The goal is a density of 2.918 g/cm³, within 0.200 g/cm³. The candidates are 11 crystals of three elements. We compute them one by one using r2SCAN in VASP. For each candidate, the mean atomic mass is already known. Here it is:

| candidate | structure | mean atomic mass (u) |
|---|---|---|
| MgTiS3 | P1 | 33.7 |
| HfW2N3 | P-3m1 | 98.0 |
| Cd3TeSe2 | Cmc2_1 | 103.8 |
| MgGeSb2 | I-42d | 85.1 |
| In6SbAs5 | P3m1 | 98.8 |
| Rh2SiGe | Pmc2_1 | 76.6 |
| Zn2HgO3 | P3m1 | 63.2 |
| Y4P2Se3 | P-6m2 | 72.7 |
| Si7Ge2Sn7 | P3m1 | 73.3 |
| Ba3As2S8 | P-3m1 | 62.9 |
| BaZrS3 | Pnma | 64.9 |

Earlier results give us a hint for crystals of three elements. Those with a higher mean atomic mass mostly have a higher density as well. We let this guide the choice.

The search begins with BaZrS3. Its density is 4.289 g/cm³.

The value is above the target. Next comes a crystal with a lower mean atomic mass: Ba3As2S8, at 62.9 u. Its result is 3.865 g/cm³.

Too high. We move to MgTiS3, whose mean atomic mass is lower at 33.7 u. That gives 2.794 g/cm³.

That result falls inside the tolerance. The search ends here with this crystal, after three runs.